Problem: at which biaxial strain in the (001) plane does the mean nearest-neighbour distance of SrHfO3 (I4/mcm) reach 2.23 Å, within 0.01 Å? Calculations with PBE in VASP 6.6.1 answer this. Results can be obtained for 0, +1.5, +3 and +4.5 %, and for no other settings.

A first calculation at 0 % yields 2.19 Å.

Next step: +1.5 %, chosen because the value is too low and stretching a crystal usually moves its atoms apart. This run gives 2.20 Å.

Not far enough yet, so the search continues past the last setting to +3 %, with 2.21 Å.

The value moved toward the target without reaching it. Going further, to +4.5 %, gives 2.23 Å.

Here the result meets the target of 2.23 Å within the tolerance, and the search is finished.